Which biaxial strain in the (0001) plane brings the maximum zone-centre phonon frequency without LO shift of WC (WC type) to 602 cm⁻¹, give or take 2 cm⁻¹? The answer comes from PBE calculations in VASP 6.6.1. No values are stored for settings other than -3, -2, -1 and 0 %.

First, at -2 %: 625 cm⁻¹. Too high so far. A single point cannot tell which way the value moves, so another run is made at -1 %, giving 613 cm⁻¹. Following a straight line through the last two points, the target should be reached near -0.1 %. At 0 %, the closest available setting, the result is 601 cm⁻¹. With the target of 602 cm⁻¹ met within the tolerance, the search ends.

Below is a record of each run described so far, listed in the order in which it was carried out.

| strain (%) | max. phonon at Γ, no LO shift (cm⁻¹) |
|---|---|
| -2 | 625 |
| -1 | 613 |
| 0 | 601 |